## Search for a target basal-plane lattice thermal conductivity at 300 K among crystals that contain gallium

Which of 9 crystals that contain gallium has a basal-plane lattice thermal conductivity at 300 K of 45.50 W/(m K), to within 1.00 W/(m K)? The basal-plane lattice thermal conductivity at 300 K is obtained candidate by candidate from r2SCAN calculations in VASP 6.6.1. Values of Debye temperature for the candidates, obtained in earlier calculations, are collected in the table below.

| candidate | elastic Debye temperature (K) |
|---|---|
| GaAlP2 (R3m) | 499.8 |
| Al2GaSbAs2 (P3m1) | 339.9 |
| GaAlSb2 (R3m) | 278.8 |
| GaB2SbAs2 (P3m1) | 461.0 |
| GaAlAs2 (P-4m2) | 374.9 |
| AlGaIn2As4 (P-4m2) | 301.3 |
| GaAlAs2 (R3m) | 372.5 |
| AlGaIn2Sb4 (P-4m2) | 237.8 |
| GaAlN2 (P-4m2) | 745.5 |

Among crystals that contain gallium, a higher Debye temperature has in earlier results mostly gone together with a higher basal-plane lattice thermal conductivity at 300 K, and the selection follows this relation.

AlGaIn2As4 is taken first and gives 22.20 W/(m K).

As the result falls short of the target, the next candidate has a higher Debye temperature. This is GaAlAs2 (P-4m2), at 374.9 K, which gives 45.87 W/(m K).

This crystal thus meets the target of 45.50 W/(m K) within the tolerance and ends the search after two runs.